Effect of biaxial strain in the (0001) plane on the density of RbNiCl3 (P6_3/mmc)

The aim is to find the biaxial strain in the (0001) plane at which the density of RbNiCl3 (P6_3/mmc) reaches 3.263 g/cm³, within 0.006 g/cm³. This is determined by calculations with PBE in the unnamed plane-wave code. The admissible settings for a run are limited to -2.25, -1.5, -0.75 and 0 %.

The search begins at 0 %, where the result is 3.178 g/cm³. At this stage the result was too low. It is known that stretching a crystal usually lowers its density. Accordingly, the search moved to -1.5 %, where the calculated value was 3.262 g/cm³. This satisfies the tolerance. In total the search comprised two runs.